For LaTaSi2O8 (I-4m2), I determine with SevenNet-0+D3(BJ) calculations in SevenNet 0.13.0 the pressure at which the lattice parameter a comes to 6.82 Å within 0.01 Å. The settings available to me were 0, 2.5, 5 and 7.5 GPa, and I have no results in between.

At 2.5 GPa, the first calculation yields 6.85 Å.

At this point my result was too high. It is known that pressure usually shortens the lattice parameters, so the next setting I chose was 7.5 GPa, and it yielded 6.79 Å.

A straight line through the last two runs reaches the target at about 5.0 GPa. The nearest available setting is 5 GPa, which gives 6.82 Å.

The result agrees with 6.82 Å within the tolerance, which concluded the search. In total I made three runs.